Here we go through 10 crystals that contain gallium, calculating the effective electron mass of one at a time with PBE in VASP, until one reaches 0.24 mₑ within 0.01 mₑ.

The band gap of each candidate is known from previous calculations and is given in the table.

| candidate | band gap (eV) |
|---|---|
| Al6Ga2As7P (Cm) | 1.433 |
| Ga7As3P4 (R3m) | 0.805 |
| Al2GaN3 (Immm) | 2.488 |
| YScAlGaN4 (P2/m) | 0.727 |
| Ga5As3P2 (I-4m2) | 0.655 |
| Sc3GaIn2N6 (P31m) | 1.501 |
| Ga6AsP5 (C2) | 1.322 |
| AlGaIn4N6 (Cm) | 0.353 |
| Y3GaO6 (R3) | 4.066 |
| Ca3Ga2N4 (C2/c) | 1.917 |

The choice is guided by a trend seen in earlier results for crystals that contain gallium: a larger band gap mostly means a larger effective electron mass.

The first candidate is Ga5As3P2, and its effective electron mass comes out as 0.04 mₑ. Since the value is too low, we move to Al2GaN3, which has a larger band gap (2.488 eV). The result is 0.37 mₑ. Linear estimation from the last two results points to a band gap of about 1.766 eV. Next is Ca3Ga2N4, closest at 1.917 eV, giving 0.24 mₑ. The search ends here, since this crystal is the one sought.